The aim was to find which of 9 films that contain sulfur has an electron affinity of 5.12 eV, within 0.08 eV. Candidates were calculated one after another using PBEsol in PySCF. The geometries come from an earlier relaxation with r2SCAN.

The table below lists the band gap of each candidate, taken from earlier calculations.

```json
[
  {"candidate": "PtS(101)", "crystal structure": "P4_2/mmc", "film": "9.0 Å", "band gap (eV)": 0.189},
  {"candidate": "KInS2(11-20)", "crystal structure": "R-3m", "film": "5.9 Å", "band gap (eV)": 1.597},
  {"candidate": "PbSnS2(010)", "crystal structure": "Amm2", "film": "10.2 Å", "band gap (eV)": 0.857},
  {"candidate": "Cd3Se2S(010)", "crystal structure": "Cmc2_1", "film": "3.7 Å", "band gap (eV)": 1.904},
  {"candidate": "Cd2SeS(10-10)", "crystal structure": "P6_3mc", "film": "11.0 Å", "band gap (eV)": 0.892},
  {"candidate": "ZnPbS2(11-20)", "crystal structure": "R3m", "film": "3.9 Å", "band gap (eV)": 1.954},
  {"candidate": "Zr2HfS6(0001)", "crystal structure": "P-3m1", "film": "8.7 Å", "band gap (eV)": 0.682},
  {"candidate": "Li2S(110)", "crystal structure": "antifluorite", "film": "10.1 Å", "band gap (eV)": 3.535},
  {"candidate": "SnPb4Se3S2(11-20)", "crystal structure": "R-3m", "film": "8.5 Å", "band gap (eV)": 0.882}
]
```

In earlier results for films that contain sulfur, crystals whose band gap is larger mostly have a smaller electron affinity. We rely on this trend when selecting candidates.

The first candidate was Cd2SeS(10-10), with an electron affinity of 4.72 eV.

Since the value was below the target, we chose a crystal with a smaller band gap. The choice was Zr2HfS6(0001), at 0.682 eV, which gave 4.90 eV.

Drawing a straight line through the last two results gives a band gap of about 0.425 eV for the target. We chose PtS(101), at 0.189 eV, and obtained 5.13 eV.

It is therefore the crystal that was looked for. The search required three runs.